A target static permittivity among crystals that contain lithium

The runs below search 8 crystals that contain lithium for one with a static permittivity of 8.1, within 0.5. Candidates are taken in turn, and each is calculated with RPBE+D3 in VASP.

Values of the band gap for all candidates, taken from earlier calculations, appear in the following table.

| candidate | structure | band gap (eV) |
|---|---|---|
| LiCl | rock salt | 6.5 |
| LiCl | NiAs type | 6.4 |
| LiI | NiAs type | 4.4 |
| LiBr | NiAs type | 5.0 |
| LiF | rock salt | 9.0 |
| LiBr | rock salt | 5.2 |
| Li2Se | antifluorite | 3.1 |
| Li2Te | antifluorite | 2.6 |

Among crystals that contain lithium, earlier results indicate that a larger band gap mostly goes with a higher static permittivity, so the search was steered by the band gap of each candidate.

For LiF, the first crystal tried, the result is 12.3. That result is too high, so the next candidate is a crystal with a smaller band gap: LiCl (rock salt), whose band gap is 6.5 eV. It gives 21.4. The result for LiCl (rock salt) moved away from the target, against the rule of thumb, which shows that the band gap is not all that matters. The search continues from here. To bring the value down, the search turns to Li2Te, which has a smaller band gap of 2.6 eV. Its result is 8.4. This crystal is the one that was looked for, and the search stopped here.